Search over biaxial strain in the (0001) plane for Si5SnC6 (P3m1). Goal: mean nearest-neighbour distance 1.878 Å ± 0.002 Å. Each run uses PET-OMat-S in UPET 0.3.1. Runs are available only at -4.5, -3, -1.5 and 0 %.

The first run, at 0 %, gives 1.907 Å. Stretching a crystal usually moves its atoms apart. With the value too high, the next run uses -3 % and gives 1.893 Å.

The value moved toward the target without reaching it, so the next run goes further, to -4.5 %. It gives 1.877 Å. This meets the target of 1.878 Å within tolerance, so no further runs are needed.